# Finding the strain along [010] under uniaxial stress at which TiNbSi2 (Pmmm) reaches a target maximum zone-centre phonon frequency without LO shift

The question addressed here is which strain along [010] under uniaxial stress brings the maximum zone-centre phonon frequency without LO shift of TiNbSi2 (Pmmm) to 403 cm⁻¹, to within 1 cm⁻¹, and it is answered by a series of LDA calculations with VASP. Only the settings -3, -1.5, 0, +1.5 and +3 % are admissible in the runs, which means that the search proceeds over these values alone.

Starting at 0 %, we obtain 407 cm⁻¹. Since the value is too high and a single point cannot indicate which way to proceed, a second run at +1.5 % follows. It gives 403 cm⁻¹. The target of 403 cm⁻¹ is thus met within the tolerance, which concludes the search.